# Setting the volume per atom of MnGa4 (Im-3m) through the choice of strain along [110] under uniaxial stress

We look for the strain along [110] under uniaxial stress that brings the volume per atom of MnGa4 (Im-3m) to 17.53 Å³, to within 0.01 Å³, with PBE calculations run in GPAW. Runs can be done only at -3, -2, -1 and 0 %.

We start at 0 % and obtain 17.71 Å³.

The value so far is too high. Since stretching a crystal usually gives it more volume, the next setting is -2 %, which gives 17.52 Å³.

The result is close enough to 17.53 Å³, and the search ends here.

Between the runs, interpolation gives about -1.89 % for a value of exactly 17.53 Å³.